Biaxial strain in the (001) plane as a control on the strain normal to the plane of B6PN5 (Cm)

At which biaxial strain in the (001) plane does the strain normal to the plane of B6PN5 (Cm) reach 1.1 %, within 0.1 %? We answer this with GFN1-xTB calculations in tblite 0.8.0. Only the settings -2.4, -1.2, +1.2 and +2.4 % are available for runs.

The search begins at +2.4 %, with a result of −1.1 %.

The value so far is too low. Since a crystal that is stretched in a plane usually gets thinner across it, the next run uses −1.2 %. It gives 0.6 %.

From the last two runs, a linear estimate gives roughly −2.3 %. The nearest setting is −2.4 %, with a result of 1.2 %.

This falls within the tolerance. The search is complete after three runs.